### The pressure at which HfWO5 (I4mm) attains a prescribed density

The question considered here is which pressure brings the density of HfWO5 (I4mm) to 5.856 g/cm³, to within 0.050 g/cm³. It is answered by calculations in UPET with PET-OMAD-S. Runs were possible at 0, 4, 8 and 12 GPa only, and the discussion below is confined to these settings.

The first calculation, at 0 GPa, gives 5.473 g/cm³.

At 8 GPa, the calculation gives 5.828 g/cm³. This setting was selected because the preceding value was too low and because pressure raises the density.

This lies within the tolerance, and the search therefore ends after two runs.